Search for a given effective electron mass among crystals of three elements

For 14 crystals of three elements, the effective electron mass is calculated successively with r2SCAN+D3(BJ) in VASP 6.6.1 until one is found with a value of 0.444 mₑ, within 0.020 mₑ. Prior to these calculations, the structures were relaxed with PBEsol.

Earlier calculations provide the minimum direct gap of each candidate, as listed in the following table.

```
candidate  structure  minimum direct gap (eV)
Li2AgCl3        Immm                      4.3
AlIn4Sb5         R3m                      0.4
AlIn4As5         R3m                      0.5
AlGa4Sb5         I-4                      0.8
GaAlSb2       Pmc2_1                      0.8
Al2CS           P3m1                      2.7
SiGe5N8          I-4                      2.9
Al5As3P2         R3m                      2.6
CdSnO3           R32                      1.2
CsInSe3       P2_1/c                      1.8
Ge5PbC6         P3m1                      1.3
Mg6ZnS7         R-3m                      2.8
SiGe3O8          R-3                      2.3
Zn2AsI           R3m                      0.8
```

Prior results for crystals of three elements suggest that the effective electron mass is mostly larger where the minimum direct gap is larger, and the search makes use of this relation. The first calculation concerns CdSnO3 and yields an effective electron mass of 0.185 mₑ. The value lies below the target. The next candidate is therefore SiGe5N8, with a larger minimum direct gap of 2.9 eV, and its calculation yields 0.265 mₑ. Because this value is below the target, the next calculation concerns Li2AgCl3, whose minimum direct gap is larger, at 4.3 eV. It returns 0.463 mₑ. This crystal thus satisfies the condition of the search, which ends here.